Candidates are calculated one after another until one has a transverse speed of sound of 3.3 km/s, within 0.1 km/s. The pool holds 12 crystals of three elements. The method is PET-OMAD-S in UPET.

Earlier calculations give the mean nearest-neighbour distance of each candidate. The table lists these values.

```
candidate	structure	mean nearest-neighbour distance (Å)
AlCu2Ag2	I4mm	2.57
ScTiN2	P4/mmm	2.16
LiNi3H4	Pm-3m	1.83
Sc5In2N7	C2/m	2.23
Nb8C3N3	C222	2.15
SrCaS2	P4/mmm	2.91
In8AsP7	Cm	2.40
ZrTaV4	I2_12_12_1	2.62
ZnSiP2	I-42d	2.28
Ta4BC	P4/nbm	2.43
SrNiF6	R-3m	1.89
LuYMg6	P4/mmm	3.23
```

This search draws on earlier results for crystals of three elements. In those, the transverse speed of sound was mostly lower when the mean nearest-neighbour distance was larger. The next candidate is chosen accordingly. Candidate one is LuYMg6. The calculated value is 2.2 km/s. A result that is too low calls for a smaller mean nearest-neighbour distance. The candidate SrCaS2 has 2.91 Å. It yields 3.3 km/s. This is the crystal sought. The search stops after two runs.